A target density of states near the Fermi level among crystals that contain platinum

Task: among 9 crystals that contain platinum, find one whose density of states near the Fermi level is 0.517 states/eV per atom, within 0.040 states/eV per atom. The density of states near the Fermi level comes from PBE calculations in Quantum ESPRESSO, done one at a time. For each candidate, the volume per atom is already known from previous calculations. The table lists these values.

| candidate | volume per atom (Å³) |
|---|---|
| CoCuPt (P3m1) | 13.169 |
| Ni2Pt (P2_1/m) | 12.678 |
| Fe3Co2Pt (Cmmm) | 12.443 |
| NiPt (P4/nmm) | 13.366 |
| PtGe (Pnma) | 16.867 |
| FeNiPtMo (P4mm) | 13.559 |
| FeNi6Pt (P4/mmm) | 11.658 |
| AuPt (WC type) | 16.702 |
| FeCoNiPt (Pmmm) | 12.462 |

Previous results for crystals that contain platinum suggest a link: a larger volume per atom mostly comes with a lower density of states near the Fermi level. The choice of candidates follows this.

The first calculation, for NiPt, gives 1.475 states/eV per atom. Too high. The search moves to a larger volume per atom and takes PtGe (16.867 Å³). Its result is 0.268 states/eV per atom. A linear estimate through the last two points gives a volume per atom of about 16.145 Å³. The nearest candidate still untried is AuPt, at 16.702 Å³, and it gives 0.516 states/eV per atom. This crystal meets the target, which ends the search after three runs.